For LaYNb2O8 (C2), we vary the biaxial strain in the (010) plane and calculate the volume per atom with MACE-MPA-0 in MACE until it meets 14.06 Å³, within 0.04 Å³. Only the settings 0, +1.5, +3 and +4.5 % are available for runs.

The first run, at +4.5 %, gives 14.33 Å³. The current result is too high, and stretching a crystal usually gives it more volume. The next run therefore uses +1.5 % and yields 13.82 Å³.

A straight line through the last two runs reaches the target at about +2.9 %. The nearest available setting is +3 %, which gives 14.06 Å³. With the result inside the tolerance around the target of 14.06 Å³, the search finishes after three runs.